The biaxial strain in the (001) plane is varied until the density of SnO2 (rutile), calculated with PBEsol in Quantum ESPRESSO 7.5, lies within 0.01 g/cm³ of 7.02 g/cm³. Calculations are available only at -2.4, -1.6, -0.8 and 0 %.

The search starts at 0 %, which gives 6.81 g/cm³. −1.6 % comes next and gives 6.95 g/cm³. It was chosen because the value so far is too low and stretching a crystal usually lowers its density. Through the last two results, a straight line meets the target at about −2.40 %, so the next run is at −2.4 %. It gives 7.02 g/cm³. This meets the target of 7.02 g/cm³ within the tolerance after three runs.